Among 10 crystals that contain gallium, I searched for the one whose minimum direct gap is 1.14 eV, with a tolerance of 0.05 eV. I calculated the minimum direct gap for each candidate in turn using PW91 in FLEUR MaX-R8.1. For the geometry of each crystal I used structures relaxed earlier with LDA.

The candidates and their known mean atomic mass are given in the following table.

```
candidate           mean atomic mass (u)
Ga3AsP2 (P3m1)                        58
LiGaO2 (P4/mmm)                       27
GaAlAs2 (P-4m2)                       62
YScGaN3 (Imm2)                        41
Ga2S3 (Imm2)                          47
GaInN2 (P-4m2)                        53
GaInP2 (P-4m2)                        62
ZnAlGaS4 (I-4)                        41
GaSb (zinc blende)                    96
Ga2AsP (P-4m2)                        61
```

Since earlier results for crystals that contain gallium show that a higher mean atomic mass mostly means a smaller minimum direct gap, I used the mean atomic mass to decide where to look next.

The search started with ZnAlGaS4, whose minimum direct gap turned out to be 2.97 eV. This was too high, so I chose a crystal with a higher mean atomic mass next: GaSb, whose mean atomic mass is 96 u. It gave 0.20 eV. Since the result was below the target, I moved to a lower mean atomic mass and tried GaAlAs2 (62 u), which gave 1.17 eV. This crystal matches the target of 1.14 eV within the tolerance, which ended my search.